Out of 12 crystals of two elements, the search looks for one with a refractive index of 1.806 ± 0.040. Each candidate is calculated in turn with r2SCAN in the unnamed code. Each candidate's minimum direct gap has already been calculated. The values are given in the table below.

| candidate | structure | minimum direct gap (eV) |
|---|---|---|
| SiO2 | rutile | 6.51 |
| SnO2 | rutile | 1.77 |
| MgC2 | rutile | 3.27 |
| In2O3 | R-3c | 1.84 |
| CdS | zinc blende | 1.54 |
| GeO2 | rutile | 2.51 |
| SiS2 | P3_221 | 3.02 |
| Al2O3 | R-3c | 7.14 |
| Al4C3 | R-3m | 2.40 |
| La2Se3 | P-3m1 | 2.25 |
| ZnTe | wurtzite | 1.83 |
| MgF2 | rutile | 8.07 |

In earlier results for crystals of two elements, the refractive index was mostly lower when the minimum direct gap was larger. This tendency is used to select among the candidates.

1. The search starts with GeO2, which gives 2.002.
2. The value is above the target. Next comes a crystal with a larger minimum direct gap: MgC2, at 3.27 eV. Its result is 1.977.
3. As the result exceeds the target, the next candidate should have a larger minimum direct gap. SiO2, with 6.51 eV, yields 1.805.

This value lies within the tolerance, which identifies the crystal sought. The search stops after three runs.